**Maximum gap near the Fermi level among point defects in crystals that contain germanium**

Exercise: which of 14 point defects in crystals that contain germanium has a maximum gap near the Fermi level of 1.56 eV, within 0.20 eV? The maximum gap near the Fermi level is calculated one candidate at a time with r2SCAN in VASP.

The table lists the distance to the site's neighbours of every candidate, taken from earlier calculations.

\begin{tabular}{lrrr}
\hline
candidate & crystal structure & defect & mean distance to neighbours (Å) \\
\hline
Si13Ge3 & R3m & C-doped, cell of 32 atoms & 2.063 \\
GeSnTeS & R3m & In-doped, cell of 28 atoms & 2.783 \\
Si7Ge & I-42m & P-doped, cell of 32 atoms & 2.341 \\
GeSn3O8 & Immm & P-doped, cell of 24 atoms & 2.306 \\
Si3Ge2 & R-3m & P-doped, cell of 30 atoms & 2.367 \\
SiGe2Sn3N8 & Imm2 & Al-doped, cell of 28 atoms & 2.061 \\
Mg2GeO4 & spinel & Se-doped, cell of 56 atoms & 2.176 \\
ScTaSiGeO8 & I-4m2 & Zr-doped, cell of 48 atoms & 2.218 \\
SiGeO4 & Cm & 16.7\% B & 1.462 \\
InGeSbTe4 & – & Cd-doped, sheet, cell of 28 atoms & 3.083 \\
Si2GeN4 & spinel & S-doped, cell of 28 atoms & 2.218 \\
Zn4Si3GeN8 & P-4 & Mg-doped, cell of 32 atoms & 2.049 \\
Be2SiGeP4 & I-4 & Sb-doped, cell of 32 atoms & 2.436 \\
Ge3N4 & P31c & O-doped, cell of 28 atoms & 1.915 \\
\hline
\end{tabular}

Among point defects in crystals that contain germanium, a larger distance to the site's neighbours mostly goes with a smaller maximum gap near the Fermi level, according to earlier results. The search uses this rule. A first calculation, for C-doped Si13Ge3, yields a maximum gap near the Fermi level of 0.23 eV. This is too low, so a crystal with a smaller distance to the site's neighbours is tried next: O-doped Ge3N4, whose distance to the site's neighbours is 1.915 Å. It gives 2.10 eV. From the last two results, a linear estimate gives a distance to the site's neighbours of roughly 1.958 Å. Among the candidates left, Mg-doped Zn4Si3GeN8 is nearest with 2.049 Å. The result is 3.46 eV. Contrary to the expected trend, Mg-doped Zn4Si3GeN8 lies further from the target. The distance to the site's neighbours alone does not decide the outcome, and we proceed. As the result lies above the target, the next choice is Al-doped SiGe2Sn3N8, with a larger distance to the site's neighbours of 2.061 Å. It gives 1.56 eV. This is the required crystal. The search took four runs.